This page tracks a search for the thickness of a film with (110) faces that brings the mean nearest-neighbour distance of ScN (rock salt) to 2.157 Å within 0.004 Å, with each run done in MACE at the MACE-MPA-0 level. The calculations can only be carried out at 6.3, 9.5, 12.7 and 15.8 Å, so the answer has to come from among these settings.

At 12.7 Å, the first calculation yields 2.138 Å. The value is too low, and one run cannot show which direction helps, so we add a run at 9.5 Å, giving 2.111 Å.

Since the last step took us further from the target, the next run is at 15.8 Å, on the opposite side, and gives 2.158 Å. This lies within the tolerance of the target, so the search ends here, after three runs.